# Screening crystals that contain nitrogen for a given band gap

This section searches 11 crystals that contain nitrogen for one with a band gap of 6.04 eV within 0.09 eV. Each candidate's band gap is calculated in turn with GLLB-SC, using GPAW. Note on method: the structures were relaxed with r2SCAN+rVV10 ahead of, and independently of, the calculations reported here.

The mean atomic mass is already known for every candidate and is listed below.

| candidate | mean atomic mass (u) |
|---|---|
| GaBN2 (Aem2) | 27.1 |
| AlN (P-6m2) | 20.5 |
| GaBN2 (P-62m) | 27.1 |
| BN (Fmm2) | 12.4 |
| AlBN2 (Amm2) | 16.5 |
| Al3B4N7 (Cm) | 15.9 |
| GaB2N3 (Amm2) | 22.2 |
| BN (P6_3/mmc) | 12.4 |
| AlN (P6_3/mmc) | 20.5 |
| AlB2N3 (C2/m) | 15.1 |
| Ga5BN6 (P-62m) | 37.0 |

In earlier work on crystals that contain nitrogen, those with a higher mean atomic mass were mostly found to have a smaller band gap. Candidates are picked with this in mind. A first calculation, for Al3B4N7, returns 5.35 eV. The value falls short of the target, so the next candidate should have a lower mean atomic mass. BN (Fmm2), at 12.4 u, gives 6.09 eV. This meets the target of 6.04 eV to within tolerance, and the search among the crystals ends.